**Search for a target surface energy in a set of films with (11-20) faces that contain tin**

Which of 11 films with (11-20) faces that contain tin has a surface energy of 0.692 J/m², within 0.020 J/m²? The surface energy is calculated for one candidate at a time with PBE in VASP. For each candidate, the mean nearest-neighbour distance has already been calculated. These values are as follows.

| candidate | crystal structure | film | mean nearest-neighbour distance (Å) |
|---|---|---|---|
| AuPdSn2(11-20) | P-3m1 | 6.4 Å | 2.730 |
| GeSn(11-20) | NiAs type | 4.1 Å | 2.907 |
| SnPbTeSe(11-20) | R3m | 4.5 Å | 2.850 |
| CdSnSb2(11-20) | R3m | 9.4 Å | 2.817 |
| GeSnTeSe(11-20) | R3m | 8.5 Å | 2.716 |
| SnPbSeS(11-20) | R3m | 8.5 Å | 2.720 |
| ZnSnN2(11-20) | R3m | 3.4 Å | 1.945 |
| Sn2Pb3Se3S2(11-20) | R-3m | 6.4 Å | 2.730 |
| CdSnBiP(11-20) | R3m | 8.9 Å | 2.621 |
| CuAuSn2(11-20) | P-3m1 | 4.3 Å | 2.641 |
| Si6SnPb(11-20) | R3m | 4.1 Å | 2.463 |

For films with (11-20) faces that contain tin, previous results indicate that the surface energy is mostly lower where the mean nearest-neighbour distance is larger. The choice of candidates is guided accordingly. The first result, for SnPbSeS(11-20), is 0.176 J/m². Since the value falls short of the target, the next candidate has a smaller mean nearest-neighbour distance. This is ZnSnN2(11-20) (1.945 Å), which yields 0.945 J/m². The last value being too high, Si6SnPb(11-20) follows, with a larger mean nearest-neighbour distance of 2.463 Å. It returns 0.640 J/m². For the target of 0.692 J/m², the mean nearest-neighbour distance should lie between 1.945 Å and 2.463 Å, according to the results obtained and the rule applied throughout the search. No untried candidate falls within that window, and the search therefore ends here without a result. The closest value, 0.640 J/m², was found for Si6SnPb(11-20).